Pressure and the density of Si4Ge4Sn3C3 (R3m)

This section determines, by rVV10 calculations in the unnamed plane-wave code, the pressure for which the density of Si4Ge4Sn3C3 (R3m) is 4.90 g/cm³, within 0.02 g/cm³. Results may be obtained at 0, 2, 4 and 6 GPa, but not at intermediate or other settings.

The first run, at 4 GPa, gives 5.20 g/cm³. At this stage the result was too high. It is known that pressure raises the density. Accordingly, the search moved to 2 GPa, where the calculated value was 5.07 g/cm³. A linear estimate from the last two runs places the target near −0.6 GPa. The closest available setting is 0 GPa, which gives 4.91 g/cm³. As this is within the tolerance of the target value, no further runs were made. The search required three runs.

All calculations described above are summarized below in chronological order.

| pressure (GPa) | density (g/cm³) |
|---|---|
| 4 | 5.20 |
| 2 | 5.07 |
| 0 | 4.91 |